**Selection from crystals that contain gold by mean nearest-neighbour distance**

The search covers 11 crystals that contain gold, with a target mean nearest-neighbour distance of 2.7058 Å and a tolerance of 0.0400 Å. The mean nearest-neighbour distance of one candidate at a time is calculated with RPBE in SIESTA.

For every candidate, the mean atomic mass is known in advance, as listed here.

```
candidate      structure  mean atomic mass (u)
Ga2Au       antifluorite                112.14
Ca2ScAuO4         P4/mmm                 48.26
CuAu4               R-3m                170.29
Ba2AgAuBi2         P-3m1                166.24
LaAlAu3Si           P2/m                130.81
CdAu4               R-3m                180.06
LiAu           NiAs type                101.95
InCuAu              P3m1                125.11
Rb5Au3              P3m1                127.28
AuBS2              I-42d                 67.97
LiAu4               R-3m                158.96
```

The choice of candidates follows a trend seen in earlier results for crystals that contain gold, where a higher mean atomic mass mostly goes with a larger mean nearest-neighbour distance. The first candidate is AuBS2, with a calculated mean nearest-neighbour distance of 2.1251 Å. The value lies below the target, so LaAlAu3Si, whose mean atomic mass is higher at 130.81 u, is calculated next. It gives 2.8076 Å. Linear estimation from the last two results places the target near a mean atomic mass of 121.44 u. The closest remaining candidate is InCuAu, at 125.11 u, which gives 2.7694 Å. The value lies above the target, so Ga2Au, whose mean atomic mass is lower at 112.14 u, is calculated next. It gives 2.7287 Å. This lies inside the tolerance, which identifies this crystal as the one sought.